Target for this search: a refractive index of 1.9, within 0.1, among 9 crystals that contain yttrium. Candidates are calculated in turn with r2SCAN in the unnamed plane-wave code.

Each candidate's minimum direct gap, taken from earlier calculations, appears in the following table.

```
candidate  structure  minimum direct gap (eV)
YSc2In2N5       Immm                     1.57
YSc2InN4         R3m                     1.92
Y2CdS4        spinel                     1.58
YGaO3           R-3c                     4.94
YGa2N3          P3m1                     1.79
BaYSe2F       P4/mmm                     2.23
Y2O3            R-3c                     5.18
Ba2YSbO6       Fm-3m                     4.76
YGaN2           R-3m                     2.37
```

Guiding the choice is a rule from earlier results for crystals that contain yttrium: as minimum direct gap rises, refractive index mostly falls.

Starting with YSc2In2N5, the calculation gives 2.9.

Since the result is too high, YGaO3 is chosen next for its larger minimum direct gap of 4.94 eV, and it gives 2.1.

Too high. Next is Y2O3, whose minimum direct gap of 5.18 eV is larger, with a result of 2.0.

The search is complete after three runs, since this crystal meets the target.